### Tuning the density of Al (fcc) through the pressure

We determine, through calculations with PBE+D4 in VASP 6.6.1, the pressure at which the density of Al (fcc) equals 3.31 g/cm³ within 0.02 g/cm³. Runs were possible at 0, 5, 10, 15 and 20 GPa and at no other settings, which limits the question to these points.

The search opens with a run at 0 GPa, which gives 2.83 g/cm³. The value so far was too low. Because pressure raises the density, the next run used 10 GPa, which gave 3.11 g/cm³. From the last two runs, a linear estimate puts the target at roughly 17.1 GPa. At 15 GPa, the closest setting available, the result is 3.22 g/cm³. A linear estimate from the last two runs points to about 19.1 GPa, so we run at 20 GPa, the closest available setting, and obtain 3.32 g/cm³. That is close enough to the target of 3.31 g/cm³, and the search is complete after four runs.